To determine the biaxial strain in the (111) plane at which Li2Zn3Te4 (P-43m) attains a strain normal to the plane of -0.73 %, within 0.09 %, a series of PET-MAD-S 1.6 calculations was carried out in UPET 0.3.1. Calculations are available only at -1.6, -0.8, +0.8 and +1.6 %, so the search is confined to these settings.

At -1.6 %, the initial run yields 0.98 %. It is known that a crystal that is stretched in a plane usually gets thinner across it. As the result so far was too high, the search continued with -0.8 %, yielding 0.53 %.

From the last two runs, a linear estimate puts the target at roughly +1.44 %. The closest setting that can be used is +1.6 %, where the value is -0.92 %. The target lies between the results at -0.8 % and +1.6 %, so the next calculation is made at +0.8 %, between them. It gives -0.49 %. No available setting meets the target of -0.73 % within the tolerance. It falls between the results of the adjacent settings +0.8 % and +1.6 %, of which +1.6 % comes closest with -0.92 %. Linear interpolation between them places the target at roughly +1.25 %.